GaN (zinc blende): choosing the strain along [110] under uniaxial stress to reach a target volume per atom

The target is a volume per atom of 11.294 Å³ for GaN (zinc blende), with a tolerance of 0.009 Å³. We vary the strain along [110] under uniaxial stress and calculate each setting with PBEsol in ABINIT. Only the settings -1.6, -0.8, 0, +0.8 and +1.6 % can be computed, and the search is restricted to these values.

At +0.8 %, the first calculation gives 11.433 Å³. The result so far is too high, and stretching a crystal usually gives it more volume. On that basis the search continues with 0 %, which returns 11.389 Å³. Following a straight line through the last two runs leads to roughly −1.73 %. The closest available setting, −1.6 %, yields 11.297 Å³. The run at −1.6 %, with 11.297 Å³, is within tolerance, so −1.6 % is the answer. In total we needed three runs.